Search over the biaxial strain in the (001) plane for a desired mean nearest-neighbour distance of In4Ni6AuPd (Pmm2)

For In4Ni6AuPd (Pmm2), the aim is a mean nearest-neighbour distance of 2.532 Å within 0.001 Å. The biaxial strain in the (001) plane is varied, and each setting is calculated with SevenNet-0 in SevenNet. The calculations are restricted to the following settings: -0.8, 0, +0.8 and +1.6 %.

At 0 %, the starting point, the result is 2.535 Å. That result is too high. To see which direction lowers it, a second run is made at −0.8 %, giving 2.538 Å.

Drawing a straight line through the two most recent points gives roughly +0.80 % for the target. The closest setting we can use is +0.8 %, and it yields 2.532 Å. The result is close enough to the target of 2.532 Å, and the search stops after three runs.